Goal: a minimum direct gap of 1.576 eV, within 0.100 eV, among 16 crystals that contain antimony. Method rSCAN, program GPAW 26.7.0, one crystal per run. Relaxation was done separately, with r2SCAN.

Table of candidates with mean atomic mass, known in advance:

```
candidate     structure  mean atomic mass (u)
RbMgSb           P4/nmm                  77.2
TaSbO5           Pmc2_1                  54.7
AlSb        zinc blende                  74.4
CsMgSb           P4/nmm                  93.0
Al2InSbP2          Imm2                  58.7
Al6GaSbAs6           Cm                  57.4
In4SbP3           P-43m                  84.2
NaMgSb           P4/nmm                  56.4
GaAlSb2          Pmc2_1                  85.1
Rb6SbPTe8          Amm2                 105.4
Al3BiSbAs          P3m1                  81.1
Al3SbAsP           P3m1                  51.4
Al3Sb2As           P3m1                  66.6
K3SbCl6           Fm-3m                  45.2
KSnSb            P6_3mc                  93.2
AlGa3SbAs3         Pmm2                  72.8
```

Previous results for crystals that contain antimony: higher mean atomic mass, mostly smaller minimum direct gap. Used to order the candidates.

Start with Al2InSbP2: 0.563 eV. Below target, so lower mean atomic mass next: K3SbCl6, mean atomic mass 45.2 u, gives 3.663 eV. Linear estimate: mean atomic mass about 54.3 u. Closest remaining candidate TaSbO5 (54.7 u): 2.796 eV. Above target. The next candidate, Al6GaSbAs6, has a higher mean atomic mass of 57.4 u and returns 1.422 eV. This is too low, so the next candidate has a lower mean atomic mass: NaMgSb, with 56.4 u. It gives 1.581 eV. This is the crystal sought. Search closed.